For GaAlN2 (P3m1), I searched for the thickness of a film with (11-20) faces that gives an electron affinity of 3.41 eV within 0.01 eV, using calculations with r2SCAN+D3(BJ) in GPAW 26.7.0. All structures were taken from an earlier relaxation with PBE. I could only run the calculations at 4.8, 6.3, 7.9 and 9.5 Å.

I started at 9.5 Å and got 3.34 eV. I began with the extreme setting, but the value it gave was too low. All remaining settings lay on one side of it. With 7.9 Å I obtained 3.41 eV. The result is within the tolerance, which ended the search after two runs.